The question is which of 12 films with (010) faces that contain molybdenum has a density of states near the Fermi level of 0.828 states/eV per atom, within 0.030 states/eV per atom. I calculated the density of states near the Fermi level for one candidate at a time, with PBE in Quantum ESPRESSO 7.5.

I looked up the mean nearest-neighbour distance for each candidate in earlier calculations. The table below lists them.

```
candidate,crystal structure,film,mean nearest-neighbour distance (Å)
Ti3MoN2(010),Imm2,8.4 Å,2.02
TaWMo(010),Fmm2,6.9 Å,2.74
W4Mo(010),Fmmm,6.8 Å,2.69
Mo2C(010),Pbcn,6.1 Å,2.07
MoSi2C3(010),Imm2,19.3 Å,1.88
NbW2Mo(010),Imm2,6.8 Å,2.72
TiTa2W2Mo(010),–,"14 Å, Ti at the surface",2.74
HfMoP2(010),Imm2,5.1 Å,2.45
HfMo(010),Cmmm,7.4 Å,2.76
Zr2HfMoC4(010),Cm,6.5 Å,2.11
W3Mo2(010),Fmmm,9.0 Å,2.68
NbW2Mo2(010),Cm,9.0 Å,2.68
```

Among films with (010) faces that contain molybdenum, a larger mean nearest-neighbour distance mostly goes with a higher density of states near the Fermi level. That is what earlier results show. It guided my choice here. The first candidate is MoSi2C3(010). Its density of states near the Fermi level comes out as 0.388 states/eV per atom. This falls short. HfMoP2(010) has a larger mean nearest-neighbour distance, 2.45 Å, so I tried it next. It gives 0.710 states/eV per atom. Too low, so I picked W3Mo2(010), whose mean nearest-neighbour distance is larger at 2.68 Å. Its result is 0.848 states/eV per atom. So this is the crystal that meets 0.828 states/eV per atom.